## Search of crystals that contain aluminium for a wanted maximum zone-centre phonon frequency without LO shift

Which of these 10 crystals that contain aluminium has a maximum zone-centre phonon frequency without LO shift of 421.4 cm⁻¹, give or take 10.0 cm⁻¹? One candidate at a time, PET-OMat-S+D3(BJ) calculations in UPET answer that. The mean atomic mass is already known for every candidate, as listed below.

```
candidate           mean atomic mass (u)
YSc4Al2N7 (R3m)                       30
Al3AsP2 (Imm2)                        36
Al2InSbAs2 (I-4m2)                    73
Nb3Al3N8 (Pm)                         34
Al2AsP (Pm)                           40
ScAlCl6 (R3)                          36
AlIn3Sb2P2 (Amm2)                     85
AlGa2In3As6 (P3m1)                    80
AlIn2P3 (Imm2)                        58
Al2AsP (Cm)                           40
```

Going by earlier results for crystals that contain aluminium, those with a higher mean atomic mass mostly have a lower maximum zone-centre phonon frequency without LO shift. This guides which one to try.

A first run on Al2InSbAs2 yields 352.5 cm⁻¹. That is too low, so a crystal with a lower mean atomic mass comes next: Al2AsP (Pm), whose mean atomic mass is 40 u. It gives 437.2 cm⁻¹. Since the result is above the target, I picked AlIn2P3, with a higher mean atomic mass of 58 u, and got 427.9 cm⁻¹. This crystal matches 421.4 cm⁻¹ within tolerance, which ends the search.